Of 8 crystals that contain copper, one is sought whose density comes to 5.157 g/cm³, within 0.300 g/cm³. Each candidate is calculated in turn with PBEsol in the unnamed code. The mean atomic mass of the candidates, known in advance, is listed below.

```
candidate,mean atomic mass (u)
TmInCu2 (Heusler),102.71
Al3Cu2 (C2/m),41.61
La2YCu3O6 (C2/m),54.45
Hf2Cu (I4/mmm),140.18
Cu3AuSn4 (C2/m),107.81
ZnCuSi2O6 (Cm),28.11
Zn2NiCu (Pmmm),63.25
Cu5Au5Sn2 (P2_1),128.33
```

Among crystals that contain copper, a higher mean atomic mass has mostly gone with a higher density in earlier results, and the search uses this as a guide.

The calculation for ZnCuSi2O6 comes first and yields 4.792 g/cm³. Too low, so the search moves to a higher mean atomic mass. The choice is Al3Cu2, with 41.61 u, which gives 4.998 g/cm³. Its result meets the target of 5.157 g/cm³ within the tolerance, and the search among the crystals ends.